Locating a crystal with a set Debye temperature among crystals that contain titanium

Which of 9 crystals that contain titanium has a Debye temperature of 1214 K, within 10 K? Candidates are run in turn with rev-vdW-DF2 in CP2K. For each candidate, the volume per atom from earlier calculations is as follows.

```json
[
  {"candidate": "HfTiN2", "structure": "P4/mmm", "volume per atom (Å³)": 10.6},
  {"candidate": "TiOs", "structure": "CsCl type", "volume per atom (Å³)": 14.6},
  {"candidate": "TiNbN2", "structure": "P4/mmm", "volume per atom (Å³)": 10.2},
  {"candidate": "TiMoN2", "structure": "P4/mmm", "volume per atom (Å³)": 9.9},
  {"candidate": "ZrTiC2", "structure": "P4/mmm", "volume per atom (Å³)": 11.7},
  {"candidate": "Ti3InC", "structure": "Pm-3m", "volume per atom (Å³)": 15.2},
  {"candidate": "TiB2", "structure": "P6/mmm", "volume per atom (Å³)": 8.5},
  {"candidate": "TiNbCN", "structure": "P4/mmm", "volume per atom (Å³)": 10.5},
  {"candidate": "TiAlC2", "structure": "P4/mmm", "volume per atom (Å³)": 10.0}
]
```

In earlier results for crystals that contain titanium, volumes per atom and Debye temperatures mostly moved in opposite directions: a larger volume per atom, a lower Debye temperature. This trend guides the selection here.

TiMoN2 is calculated first and gives 641 K. Below target. The next candidate, TiB2, has a smaller volume per atom of 8.5 Å³ and returns 1209 K. That matches the target of 1214 K, so this crystal is the one sought. The search is complete after two runs.